# Searching crystals of space group P2/m that contain selenium for a desired minimum direct gap

We searched 14 crystals of space group P2/m that contain selenium for a minimum direct gap of 0.765 eV (within 0.030 eV). The minimum direct gap of each candidate was computed in turn with r2SCAN+D3(BJ) in VASP. The following table collects the formation energy for each candidate, as obtained in earlier calculations.

```
candidate   formation energy (eV/atom)
GeSnSe4                        -0.2877
Sb4Te4SeS                      -0.2037
SbAsTeSe2                      -0.0927
HfPtSe4                        -0.9165
Zr2HfTiSe8                     -1.4952
GeSeS                          -0.2512
ZrPtSe4                        -0.9111
SiSeS                          -0.5415
Sb4Se3S3                       -0.2801
Ga4TeSe3                       -0.5972
Bi4Te4SeS                      -0.3477
Sn2Se3S                        -0.4691
ZrPtSn2Se8                     -0.6741
ZrSeS                          -1.7195
```

Earlier work on crystals of space group P2/m that contain selenium shows that their formation energy and minimum direct gap mostly move in opposite directions: a higher formation energy tends to mean a smaller minimum direct gap. This informs our choice.

First in line is SbAsTeSe2. Its minimum direct gap is 0.309 eV. This is too low, so we turn to a crystal with a lower formation energy: ZrPtSe4, whose formation energy is -0.9111 eV/atom. It gives 0.679 eV. A straight line through the last two results puts the target at a formation energy of about -1.1013 eV/atom. Of the candidates left, HfPtSe4 comes nearest, with -0.9165 eV/atom, and it gives 0.767 eV. This is within the tolerance of the target value, so this crystal is the one we were looking for, found after three runs.